At what strain along [001] under uniaxial stress does the density of Fe7Co (C2/m) reach 7.96 g/cm³, within 0.01 g/cm³? Calculations with MACE-MPA-0 in MACE answer the question. The calculations could be run only at -1.5, 0, +1.5 and +3 %.

At 0 %, the first calculation yields 7.89 g/cm³. So far the value is too low. Physics tells us that stretching a crystal usually lowers its density. That points the search toward −1.5 %. The run there gives 7.95 g/cm³. This result is close enough to the target of 7.96 g/cm³. The search is over after two runs.